Finding the right strain along [100] under uniaxial stress for the mean nearest-neighbour distance of ZrTiO4 (Pc)

Our aim was to tune the strain along [100] under uniaxial stress until the mean nearest-neighbour distance of ZrTiO4 (Pc) came within 0.0004 Å of 1.9127 Å. All runs were done in UPET 0.3.1 with PET-MAD-S 1.6+D3(BJ). Only the settings -0.75, 0, +0.75 and +1.5 % were possible for the runs.

The first run, at 0 %, gives 1.9076 Å. So far the value is too low. We know that stretching a crystal usually moves its atoms apart, so the next step was +1.5 %, which gave 1.9128 Å.

That lies within the tolerance of the target, so no more runs are needed. To hit 1.9127 Å exactly, interpolation between the runs suggests a setting of about +1.471 %.